What number of layers gives WMoO4 (Cm) the ionisation energy we want?

The question here is which number of layers brings the ionisation energy of WMoO4 (Cm) to 6.50 eV, within 0.02 eV. We answer it with PBE+D3(BJ) calculations in the unnamed plane-wave code. Only 1, 2, 3 and 5 layers are available as settings for the runs.

To begin with, a run at 5 layers gives 6.20 eV. The opening run sat at one end of the range of settings, and its value was too low. With only one direction left to explore, we move to 3 layers, which produces 6.25 eV.

The value is heading toward the target but falls short, so we push on to 1 layer, which gives 6.51 eV. That is close enough, and the search ends.